### Finding the share of Te replaced by Se that gives MoTe2 (single layer) the mean nearest-neighbour distance we want

This example shows how to search for the share of Te replaced by Se that brings the mean nearest-neighbour distance of MoTe2 (single layer) to 2.6543 Å, within 0.0100 Å. Each run is a Stillinger-Weber calculation in LAMMPS 22 Jul 2025. Only the following settings are available for the runs: 0, 16.7, 66.7, 83.3 and 100 %.

Starting at 100 %, we obtain 2.5292 Å.

Our first run sat at one end of the range of settings, and the value it gave was too low. The only way forward is towards the other end, so we try 66.7 % next and obtain 2.5763 Å.

A linear estimate from the last two runs points to about 12 %. The nearest setting we can use is 16.7 %, and it gives 2.6549 Å.

That falls within the tolerance, and the search is complete.